# The density of SnO2 (P4_2/mnm) as a function of biaxial strain in the (001) plane

We look for the biaxial strain in the (001) plane that brings the density of SnO2 (P4_2/mnm) to 6.71 g/cm³, to within 0.02 g/cm³, calculating with LAK in VASP 6.6.1. Only the settings 0, +1.2, +2.4 and +3.6 % were available for the calculations.

The first run, at 0 %, gives 6.82 g/cm³. The value so far is too high. Since stretching a crystal usually lowers its density, the next setting should lie on the side that corrects this, so we try +1.2 %, which gives 6.71 g/cm³. Since the result now agrees with the target within the tolerance, no further runs are needed.